The aim of this series of runs is to find the pressure at which the lattice parameter c of NaSn2As2 (R-3m) reaches 27.49 Å, within 0.05 Å. Each run is a PBEsol calculation in VASP 6.6.1. Because runs are possible only at 0, 1, 2 and 3 GPa, any setting outside this list lies beyond what the data set can address.

The search begins at 1 GPa, where the result is 27.13 Å. The result up to here was too low. Given that pressure usually shortens the lattice parameters, the appropriate next setting was 0 GPa, and it gave 27.51 Å. This meets the target of 27.49 Å within the tolerance, and the search stopped after two runs in total. Between the runs, exactly 27.49 Å would correspond to about 0.05 GPa, as estimated by interpolation.